The aim here is to find the pressure at which the lattice parameter a of Ta4NbC5 (I4/mmm) reaches 3.1595 Å, within 0.0010 Å. This is done with calculations using PBE in Quantum ESPRESSO. Only a fixed set of settings is available for the runs, namely 0, 2, 4 and 8 GPa.

The value at 0 GPa, the first setting tried, is 3.1658 Å. Because pressure usually shortens the lattice parameters, and the value at this point is too high, it makes sense to move to 2 GPa. This run gave 3.1592 Å. The result is within the tolerance, so the search is complete after two runs.